## Search over pressure for a set Fermi velocity in Cu (fcc)

At what pressure does the Fermi velocity of Cu (fcc) reach 11.17 ×10⁵ m/s, within 0.01 ×10⁵ m/s? Calculations with PBE in VASP answer this. Calculations can be run at 0, 4, 8, 12 and 16 GPa and at no other settings.

The first run, at 0 GPa, gives 10.91 ×10⁵ m/s. The first run sat at the edge of the available settings. It came out too low. Settings on only one side are left to try. The run with 4 GPa gives 10.99 ×10⁵ m/s. The next setting comes from a straight line through the last two runs, which gives about 13.0 GPa. The nearest available choice is 12 GPa. The run there gives 11.12 ×10⁵ m/s. A straight line through the last two runs reaches the target at about 15.1 GPa. The nearest available setting is 16 GPa. It gives 11.18 ×10⁵ m/s. The result meets the target within the tolerance. No further runs are needed.

Runs, in the order performed:

| pressure (GPa) | mean Fermi velocity (×10⁵ m/s) |
|---|---|
| 0 | 10.91 |
| 4 | 10.99 |
| 12 | 11.12 |
| 16 | 11.18 |